The question is at which share of Bi replaced by Sb the volume per atom of Bi (R-3m) reaches 35.63 Å³, within 0.20 Å³. We answer it with HSE06 calculations in the unnamed code. For this question, the choice is limited to 0, 12.5, 50, 87.5 and 100 %, since those are the only settings at which runs are possible.

At 100 %, the result is 31.17 Å³. Starting from an extreme setting, the first result was too low. Settings on that side are exhausted by definition, so we move inward to 50 %. The result there is 33.72 Å³. A linear estimate from the last two runs puts the target near 13 %. We run at 12.5 %, the closest available setting, and get 35.60 Å³. That meets the target within the tolerance, which ends the search after three runs.